Which of 10 crystals of space group I4_1/a that contain oxygen has a minimum direct gap of 2.012 eV, give or take 0.100 eV? To answer this, we calculate the minimum direct gap of one candidate after another, using WC in SIESTA 5.4.2. The following table shows the volume per atom for each candidate, as obtained in earlier calculations.

| candidate | volume per atom (Å³) |
|---|---|
| MgCu2O4 | 9.66 |
| LaNbO4 | 13.88 |
| WPbO4 | 15.02 |
| BiAsO4 | 12.91 |
| LaAsO4 | 13.29 |
| SbAsO4 | 12.35 |
| NaReO4 | 13.74 |
| InAsO4 | 11.10 |
| BaMoO4 | 16.34 |
| AgReO4 | 13.54 |

Among crystals of space group I4_1/a that contain oxygen, earlier results show that the minimum direct gap is mostly larger when the volume per atom is larger, which gives us a sensible order in which to test the candidates.

We begin the search with MgCu2O4, obtaining a minimum direct gap of 0.584 eV. Because the value is below the target, we look for a larger volume per atom and take SbAsO4 (12.35 Å³). Its result is 2.039 eV. That makes this crystal the one sought, and no further candidates need to be checked.